## Adjustment of strain along [100] under uniaxial stress to reach the required mean nearest-neighbour distance of ZrS2 (Pca2_1)

At which strain along [100] under uniaxial stress does the mean nearest-neighbour distance of ZrS2 (Pca2_1) come to 2.5319 Å, within 0.0010 Å? Calculations with r2SCAN in the unnamed plane-wave code answer this. Calculations can be carried out for -1.5, -0.75, 0, +0.75 and +1.5 % only, and at no other setting.

Run 1 at 0 %: 2.5399 Å.

Status: too high. Because stretching a crystal usually moves its atoms apart, the search moves to -0.75 %, which yields 2.5343 Å.

Correct direction, insufficient step. Next: -1.5 %. Result: 2.5289 Å.

The results for the adjacent settings -1.5 % and -0.75 % enclose 2.5319 Å, yet each lies outside the tolerance. The closest result belongs to -0.75 % and amounts to 2.5343 Å. Joining the two results by a straight line gives an estimate of about -1.08 % for the target.